This entry records a search among 12 crystals of two elements for one with an elastic constant C11 of 252.93 GPa, within 10.00 GPa. Candidates are calculated one after another with PET-OMat-S, using UPET 0.3.1.

The candidates and their volume per atom, taken from earlier calculations, are shown below.

| candidate | structure | volume per atom (Å³) |
|---|---|---|
| Ni3Pd | P6_3/mmc | 12.0 |
| GeO2 | Pa-3 | 9.0 |
| Ni7Sb | Fm-3m | 11.8 |
| Ti5Co11 | P4mm | 11.9 |
| Ir5B4 | P6_3/mmc | 11.3 |
| SnS2 | Pa-3 | 21.8 |
| Al2Mo | P6/mmm | 15.2 |
| CoSn | CsCl type | 15.7 |
| BeNi | CsCl type | 8.8 |
| NiMo | R-3m | 13.5 |
| NiP2 | Pa-3 | 13.5 |
| Ca2Ge | antifluorite | 31.2 |

The choice is guided by earlier results for crystals of two elements: in these, the elastic constant C11 is mostly lower where the volume per atom is larger.

Starting with GeO2, the result is 414.20 GPa. The result exceeds the target, so a crystal with a larger volume per atom is needed. CoSn, with 15.7 Å³, gives 138.92 GPa. The result falls short of the target, so a crystal with a smaller volume per atom is needed. Ir5B4, with 11.3 Å³, gives 420.53 GPa. This is too high, so a crystal with a larger volume per atom is tried next: Al2Mo, whose volume per atom is 15.2 Å³. It gives 255.91 GPa. That matches the target of 252.93 GPa, and the search stops after four runs.